### Which biaxial strain in the (001) plane brings the Fermi velocity of CuO (P4_2/mmc) to a set value

At which biaxial strain in the (001) plane does CuO (P4_2/mmc) have a Fermi velocity of 2.870 ×10⁵ m/s, within 0.006 ×10⁵ m/s? To find out, we run PBE calculations in VASP 6.6.1 at several settings. Calculations are available only at -1.5, -0.75, 0, +0.75 and +1.5 %, so the answer has to be chosen from among these settings.

Starting at 0 %, the result is 2.926 ×10⁵ m/s.

That lies above the target. To learn which way to move, we add a run at −1.5 %, which gives 2.869 ×10⁵ m/s.

This meets the target of 2.870 ×10⁵ m/s within the tolerance, which ends the search.

An interpolation between the runs puts exactly 2.870 ×10⁵ m/s at roughly −1.474 %.